Here we look for a crystal among 14 films that contain oxygen with an electron affinity of 4.53 eV, within 0.20 eV, calculating the electron affinity with r2SCAN in VASP candidate by candidate. All calculations start from structures that had already been relaxed with PBEsol. The table below lists the band gap of each candidate, taken from earlier calculations.

| candidate | crystal structure | film | band gap (eV) |
|---|---|---|---|
| La2O3(0001) | P-3m1 | 18.1 Å | 4.37 |
| V2O5(010) | Pmmn | 17.3 Å | 1.30 |
| Hf3SiO8(010) | Cmmm | 9.9 Å | 2.70 |
| Ag2O(111) | – | 11 Å, O at the surface | 0.61 |
| Sr2ZnWO6(010) | P2_1/c | 5.6 Å | 3.47 |
| La3B3Se2O7(010) | – | 8 Å, Se at the surface | 1.90 |
| CdO(110) | – | 9 Å, Cd at the surface | 0.76 |
| LiNbO2(11-20) | P6_3/mmc | 5.8 Å | 0.18 |
| Ti3Se2O4(001) | – | 7 Å, Se at the surface | 0.83 |
| MgSnO2(010) | P2_1/m | 5.3 Å | 1.72 |
| BaSrTiO4(100) | I4mm | 9.8 Å | 2.07 |
| ZnO(10-10) | wurtzite | 11.2 Å | 1.27 |
| Ca2CuO3(010) | Immm | 7.6 Å | 0.78 |
| MgO(11-20) | wurtzite | 9.9 Å | 3.76 |

For films that contain oxygen, earlier results point to a simple pattern: the band gap and the electron affinity tend to move in opposite directions. A larger band gap mostly means a smaller electron affinity, and the choice follows from that.

A first calculation for MgSnO2(010) yields an electron affinity of 2.93 eV. That is too low, so the next candidate has a smaller band gap: Ag2O(111), with 0.61 eV. It gives 4.47 eV. So this is the crystal in question, and the search stops after two runs.